### Which of the crystals that contain silicon reaches the wanted effective hole mass

The aim here is to find which of 13 crystals that contain silicon has an effective hole mass of 1.9 mₑ within 0.1 mₑ, calculating the effective hole mass with PBE in SIESTA for one candidate at a time.

Previous calculations supply the minimum direct gap for all candidates, listed in the table that follows.

| candidate | structure | minimum direct gap (eV) |
|---|---|---|
| Hf2TiSiO8 | Cmm2 | 2.0 |
| SiSn | R3m | 0.3 |
| HfSi4GeN8 | R3m | 1.3 |
| Si7SnC8 | P3m1 | 2.3 |
| SiC3O8 | P3m1 | 2.0 |
| Mg4TiSiO8 | F-43m | 4.5 |
| ScAlSi2O7 | C2 | 4.6 |
| SiGe2SnO8 | Immm | 1.4 |
| SiGeO4 | P-3m1 | 3.4 |
| Cd2SiGeN4 | Pc | 1.5 |
| Ga2In2SiO8 | C2/m | 1.4 |
| SnSiO4 | C222_1 | 2.9 |
| HfSi4C5 | R3m | 1.3 |

Since earlier results for crystals that contain silicon mostly pair a larger minimum direct gap with a larger effective hole mass, candidates were chosen with this in mind. Starting with Cd2SiGeN4, the calculation yields 1.1 mₑ. To raise the value, the search moves to a larger minimum direct gap and takes Si7SnC8 (2.3 eV), which gives 0.6 mₑ. The result for Si7SnC8 moved away from the target, against the rule of thumb, so the minimum direct gap is evidently not all that counts. The search goes on. As the result falls short of the target, SiGeO4, with a larger minimum direct gap of 3.4 eV, is calculated next and gives 1.9 mₑ. This crystal meets the target within the tolerance and ends the search.